# Searching crystals of space group P6_3/mmc for a target mean nearest-neighbour distance

Can one of 12 crystals of space group P6_3/mmc reach a mean nearest-neighbour distance of 3.037 Å? A match within 0.040 Å counts. We test candidates one after another with PBEsol, run in Quantum ESPRESSO 7.5.

The mean atomic mass of every candidate is already known. The table lists it.

| candidate | mean atomic mass (u) |
|---|---|
| NaTaO2 | 59.0 |
| KLiTe2 | 75.3 |
| NiSi | 43.4 |
| AgSnB | 79.1 |
| Ti3Ag | 62.9 |
| NbMn2 | 67.6 |
| ZnMoN2 | 47.3 |
| ZrTi2C | 49.7 |
| MnSbO3 | 44.9 |
| Hf2CS | 100.3 |
| La2MgPb | 127.3 |
| NiCN2 | 24.7 |

A rule of thumb guides the next pick. In earlier results for crystals of space group P6_3/mmc, those with a higher mean atomic mass mostly have a larger mean nearest-neighbour distance.

1. ZrTi2C comes first. It gives 2.332 Å.
2. That is too low. So the next crystal should have a higher mean atomic mass. We pick Hf2CS, with 100.3 u. It gives 2.364 Å.
3. To bring the value up, we need a higher mean atomic mass. La2MgPb has 127.3 u and gives 3.017 Å.

This is the crystal the search was looking for.